### Finding the pressure at which AlBN2 (P-6m2) reaches a target minimum direct gap

Which pressure gives AlBN2 (P-6m2) a minimum direct gap of 2.259 eV, within 0.020 eV? Runs with PBE+D3(BJ) in Quantum ESPRESSO are carried out until this is settled. The setup permits calculations at 0, 1, 2 and 4 GPa, and no other values can be chosen.

A first calculation is made at 0 GPa. The result is 2.348 eV.

An initial value above the target, obtained at the limit of the range, left settings on only one side to try. Next was 2 GPa: 2.170 eV.

A linear estimate from the last two runs places the target near 1.0 GPa. We therefore run at 1 GPa, the closest setting available, and obtain 2.249 eV.

This agrees with the target of 2.259 eV within the tolerance, which concludes the search after three runs.